**Crystals that contain indium: looking for a chosen band gap**

Using PBEsol+D3 in GPAW, we go through 12 crystals that contain indium one by one, looking for a band gap of 1.9 eV within 0.1 eV.

The mean atomic mass of each candidate is known beforehand and is shown below.

| candidate | structure | mean atomic mass (u) |
|---|---|---|
| GaInAsP | P3m1 | 72.6 |
| AlInO3 | R3c | 38.0 |
| AlIn3O6 | R3 | 46.7 |
| In2BAsP2 | Imm2 | 62.9 |
| GaIn2AsP2 | Imm2 | 72.7 |
| InSe | rock salt | 96.9 |
| Al3InO6 | R3 | 29.2 |
| LaInO3 | cubic perovskite | 60.3 |
| GaIn3H12 | R-3m | 26.6 |
| In2AsP | P3m1 | 83.9 |
| GaInSe2 | R3m | 85.6 |
| Ga3InP4 | P-43m | 56.0 |

Past results for crystals that contain indium point the way: a higher mean atomic mass has mostly come with a smaller band gap, and the choice follows from that. The search begins with GaInSe2. Its band gap is 0.3 eV. That is too low, so a crystal with a lower mean atomic mass is next: LaInO3, whose mean atomic mass is 60.3 u. It gives 1.9 eV. With that, the crystal we were after is found, after two runs.